Which of the crystals of space group Pmm2 has the wanted band gap

There are 11 crystals of space group Pmm2 to choose from. The aim is a band gap of 2.176 eV, within 0.090 eV. Candidates are calculated one after the other with PBE in GPAW 26.7.0. The geometries come from an earlier relaxation with PBEsol, a separate method. The following table gives one known value per candidate, the mean atomic mass.

| candidate | mean atomic mass (u) |
|---|---|
| BaCaTi2O6 | 36.91 |
| YGaTe2H2 | 69.31 |
| Ga4SbAs2P | 72.68 |
| In2Sb2As3P | 91.11 |
| Ga4BiAs3 | 89.08 |
| Ba2HfTiO6 | 59.70 |
| Zr2GeSnO8 | 41.81 |
| Ta2O5 | 63.13 |
| CsRbAu2Te2 | 144.59 |
| RbLiTa2O6 | 55.03 |
| Co3Cu3Sn2 | 75.61 |

Earlier results for crystals of space group Pmm2 help here. In them, mean atomic mass and band gap mostly move in opposite directions. The choice of candidate follows from this.

1. CsRbAu2Te2 is the first candidate. It gives a band gap of 1.367 eV.
2. The result is too low. The search moves to a lower mean atomic mass. The next candidate is Ga4BiAs3, at 89.08 u. It yields 0.000 eV.
3. Ga4BiAs3 did not bring the value closer to the target. The rule of thumb fails in this case. So the mean atomic mass does not settle everything. We go on with the search. Since the result is too low, the next candidate has a lower mean atomic mass. It is BaCaTi2O6, whose mean atomic mass is 36.91 u. The calculation gives 2.176 eV.

This crystal meets the target within the tolerance. No further candidates are needed.